Calculations with PBEsol in VASP 6.6.1 are used to establish the biaxial strain in its plane that gives BiSb3Te3Se3 (single layer) a minimum direct gap of 0.938 eV, to within 0.008 eV. No settings other than -1.2, 0, +1.2 and +2.4 % are available for runs.

The search is begun at 0 %, where 0.895 eV is found. This is too low. Since one run does not show which direction to take, a second run is made at +2.4 %, giving 0.783 eV.

A straight line through the last two runs reaches the target at about -0.9 %. The nearest available setting, -1.2 %, gives 0.942 eV. With this result inside the tolerance, the search is complete after three runs.